The goal is the biaxial strain in the (0001) plane at which C (P6_3/mmc) has a mean nearest-neighbour distance of 1.5332 Å, to within 0.0020 Å. Each run uses PBE in VASP 6.6.1. Runs are possible only at -0.8, 0, +0.8 and +1.6 %.

At 0 %, the result is 1.5428 Å. Current value: too high. Because stretching a crystal usually moves its atoms apart, we move to -0.8 %. Result: 1.5322 Å.

This meets the target, 1.5332 Å, within the tolerance. The search took two runs. Between the runs, interpolation gives about -0.725 % for exactly 1.5332 Å.